The goal is a band gap of 1.498 eV, within 0.200 eV. The candidates are 11 crystals of four elements. We calculate them one after the other with HSE06@PBE, using GPAW. Structure relaxation was a separate step. It used another method, PBEsol. Below is the mean atomic mass of each candidate. These values are already known.

```
candidate    structure  mean atomic mass (u)
ZrSnPb2O6         Pmm2                 72.03
Hg3PbTe2Se2         Cm                152.76
ZnAlInO4           R3m                 38.74
Nb4As3PO16          P1                 36.81
K3Na3Sb2O8          P2                 34.86
Ca2NbBiO6         Pmm2                 47.80
HfCdB2O6           R-3                 40.85
K3TaNb2O9         P4mm                 41.87
Li5PS4Cl2         Amm2                 22.07
Ba2TaBiO6         Pmm2                 76.06
Sr2HfSnO6         I4/m                 56.84
```

Which candidate comes next? For crystals of four elements, earlier results help. A higher mean atomic mass there mostly means a smaller band gap.

We start with K3Na3Sb2O8. Its band gap comes out as 3.746 eV.

The value is above the target. So the next crystal should have a higher mean atomic mass. Ba2TaBiO6 has 76.06 u, and it gives 2.976 eV.

Too high. We move to a higher mean atomic mass and choose Hg3PbTe2Se2, whose mean atomic mass is 152.76 u. The result is 0.793 eV.

The target was 1.498 eV. Based on the results and the rule behind the search, the mean atomic mass of the wanted crystal should lie between 76.06 u and 152.76 u. No candidate left to try has a mean atomic mass there. The nearest value came from Hg3PbTe2Se2: 0.793 eV.